To find a crystal among 13 crystals that contain tin whose maximum zone-centre phonon frequency without LO shift equals 108.5 cm⁻¹ within 20.0 cm⁻¹, we calculated the maximum zone-centre phonon frequency without LO shift candidate by candidate using PBEsol in VASP.

The following table gives, for each candidate, the volume per atom known from earlier calculations.

```
candidate	volume per atom (Å³)
Sn3Sb2 (P-3m1)	29.84
MgSnN2 (Pna2_1)	13.92
Cs2SrSnCl6 (P4/mmm)	34.68
Sn2SbI (P3m1)	37.44
SrMg2InSn (I4mm)	27.27
Mg4GeSnO8 (P2/m)	10.45
AgSnN (P6_3mc)	15.91
CdSnTe2 (P4/mmm)	28.89
KInSn (half-Heusler)	32.44
MgScGaSnN4 (Pm)	13.33
CaLiSn2 (F-43m)	25.35
MgSn3 (Cu3Au type)	24.93
GdSn3 (Cu3Au type)	25.07
```

Since earlier results for crystals that contain tin show that a lower maximum zone-centre phonon frequency without LO shift is mostly found where the volume per atom is larger, the search was directed accordingly.

We began with SrMg2InSn, for which the calculation yields 236.8 cm⁻¹. This is above the target, so we turned to a crystal with a larger volume per atom, namely Sn3Sb2 (29.84 Å³), which gives 122.7 cm⁻¹. The crystal thus meets the target of 108.5 cm⁻¹ within the tolerance and is the one the search was aimed at.